We search for the strain along [001] under uniaxial stress that sets the transverse strain of BaF2 (fluorite) to −0.4 % within 0.1 %. Each run uses vdW-DF in SIESTA 5.4.2. Calculations are available only at -2.4, -1.2, +1.2 and +2.4 %.

We begin with +2.4 %, which gives −0.7 %. The current result is too low. It is known that a crystal that is stretched in one direction usually shrinks across it. This points to −1.2 %, which yields 0.4 %.

A straight line through the last two runs reaches the target near +1.4 %. The nearest available setting is +1.2 %. It gives −0.4 %. This is within the tolerance, so no further run is needed.